Which of 10 crystals that contain niobium has a shear modulus of 81.77 GPa, within 6.00 GPa? The shear modulus is calculated for one candidate at a time with PET-MAD-S 1.6 in UPET.

For each candidate, the table lists the formation energy obtained in earlier calculations.

| candidate | formation energy (eV/atom) |
|---|---|
| TaNbSiGe (Pmmm) | −0.19 |
| Nb2VC3 (Immm) | −0.63 |
| Nb5CN4 (R-3m) | −1.06 |
| TaNbMo2 (P2/m) | −0.07 |
| MgNb6In (Pm-3) | 0.10 |
| NbAlRu (Amm2) | −0.41 |
| TiNbC2 (P4/mmm) | −0.90 |
| TiNb3 (P4/mmm) | 0.03 |
| HfNbGe4 (F222) | −0.38 |
| NbMoCN (P6_3mc) | −0.57 |

In earlier results for crystals that contain niobium, those with a higher formation energy mostly had a lower shear modulus. This trend is used to decide which candidate to try next.

Starting with TiNb3, the calculated shear modulus is 12.84 GPa. The result lies below the target, which points to a lower formation energy. The next candidate is NbAlRu, with −0.41 eV/atom, and it gives 72.24 GPa. A linear estimate from the last two results places the target near a formation energy of −0.48 eV/atom. The closest remaining candidate is NbMoCN, with −0.57 eV/atom, which yields 175.41 GPa. The search ends here without a match. From the results so far and the rule that guided the search, the wanted crystal should have a formation energy between −0.57 eV/atom and −0.41 eV/atom, but none of the untried candidates falls in that range. The closest result was that of NbAlRu, with 72.24 GPa.